ScAlN2 (R-3m): adjusting the share of Sc replaced by Ga to set the density

The question is at which share of Sc replaced by Ga the density of ScAlN2 (R-3m) reaches 4.606 g/cm³, within 0.080 g/cm³. I answered it with PBE calculations in the unnamed plane-wave code. Calculations can only be done at 0, 33.3, 66.7 and 100 %.

A first calculation at 0 % returns 4.159 g/cm³. The first result, taken at the outermost setting, was under the target. The search can only move one way from there, so 66.7 % followed, giving 5.141 g/cm³.

A linear estimate from the last two points puts the target near 30 %. The closest setting that can be run is 33.3 %, and it gives 4.630 g/cm³. With this result inside the tolerance, the search is complete after three runs.